At which strain along [100] under uniaxial stress does the transverse strain of W2Mo (Fmmm) reach -0.791 %, within 0.080 %? Runs with PBE in VASP answer this. Runs are restricted to -3, -1.5, +1.5 and +3 %, and the search is confined to these settings.

At -3 %, the first calculation gives 0.848 %. It is known that a crystal that is stretched in one direction usually shrinks across it. Because the current value is too high, the next run used +1.5 % and obtained -0.419 %. A straight line through the last two runs reaches the target at about +2.8 %. The nearest available setting, +3 %, gives -0.829 %. This is within the tolerance. The search is complete after three runs.